**Setting the maximum zone-centre phonon frequency without LO shift of LaGa2 (P6/mmm) by biaxial strain in the (11-20) plane**

Which biaxial strain in the (11-20) plane gives LaGa2 (P6/mmm) a maximum zone-centre phonon frequency without LO shift of 263.86 cm⁻¹? A deviation of up to 1.00 cm⁻¹ is accepted. The maximum zone-centre phonon frequency without LO shift is calculated with PBEsol in VASP. Calculations can be done for -3.6, -2.4, -1.2 and 0 % and for no other setting.

We start at -1.2 % and get 253.67 cm⁻¹. The value is too low, and one point gives no direction. A second run at 0 % gives 247.68 cm⁻¹.

Assuming a straight line through the last two runs, the target falls at about -3.2 %. The nearest setting, -3.6 %, gives 267.74 cm⁻¹. By a linear estimate, the target lies at about -2.9 %. The closest available setting is -2.4 %, and it gives 260.37 cm⁻¹. The search ends without a match. The target, 263.86 cm⁻¹, lies between the results for -3.6 % and -2.4 %, and both miss the tolerance. Closest: -2.4 %, giving 260.37 cm⁻¹. Linear interpolation puts the target near -3.0 %.